To find the thickness of a film with (110) faces at which the electron affinity of CdS (zinc blende) comes to 4.73 eV (within 0.02 eV), I did a series of LDA calculations with GPAW 26.7.0. Before these calculations, I relaxed the structures with PBEsol. For the setting itself, the options are limited to 6.2, 8.3, 10.3 and 12.4 Å.

I started at 8.3 Å, which gave 4.66 eV. It came out too low. To find out which way to go, I ran 12.4 Å as well and got 4.84 eV. The target lies between the results at 8.3 Å and 12.4 Å, so I tried 10.3 Å, which lies between them. It gave 4.74 eV. With that, the target of 4.73 eV is met within the tolerance, and the search is done.